Finding the biaxial strain in the (0001) plane that gives ZrSiC2 (R3m) a target minimum direct gap

For ZrSiC2 (R3m), the biaxial strain in the (0001) plane is varied until the minimum direct gap comes to 1.11 eV within 0.01 eV. Runs use VASP with LDA. All calculations use structures relaxed earlier with PBEsol. Only the settings 0, +1.2, +2.4 and +3.6 % are available for runs.

Run 1 at 0 %: 0.95 eV. The first run used an end of the available range and gave a value below the target. Only settings on one side remain, so +1.2 % is run next. It gives 1.00 eV.

The linear estimate from the last two runs is about +3.8 %. The next run uses the nearest available setting, +3.6 %, and gives 1.11 eV. With this result inside the tolerance, the search for 1.11 eV is complete.